Calculations with WC in GPAW are used, one candidate at a time, to find which of 12 crystals that contain oxygen reaches a mean nearest-neighbour distance of 1.480 Å, allowing 0.040 Å. The mean atomic mass of every candidate is already known and is listed below.

| candidate | structure | mean atomic mass (u) |
|---|---|---|
| ZrO2 | I4_1/amd | 41.07 |
| CaCO3 | R-3c | 20.02 |
| KPH2SeO3 | Cm | 24.88 |
| HgO | CsCl type | 108.29 |
| ZnGeO3 | R3c | 37.20 |
| ScAlGaInO6 | R3 | 35.25 |
| ReW3O12 | I4mm | 58.11 |
| K2Na2Br2O | I4/mmm | 42.85 |
| ScGaIn2O6 | R3 | 44.03 |
| LaScO3 | P-6m2 | 46.37 |
| Mg2ZnCdO4 | P4/mmm | 36.30 |
| ScAlGa2O6 | R3 | 30.74 |

Within crystals that contain oxygen, previous results suggest that a higher mean atomic mass usually comes with a larger mean nearest-neighbour distance, so the mean atomic mass serves as a guide. The calculation for LaScO3, the first candidate, yields a mean nearest-neighbour distance of 2.209 Å. The value is too high, which points to a lower mean atomic mass. The next choice, CaCO3 at 20.02 u, yields 1.503 Å. This meets the target of 1.480 Å within the tolerance, so this crystal is the match, after two runs.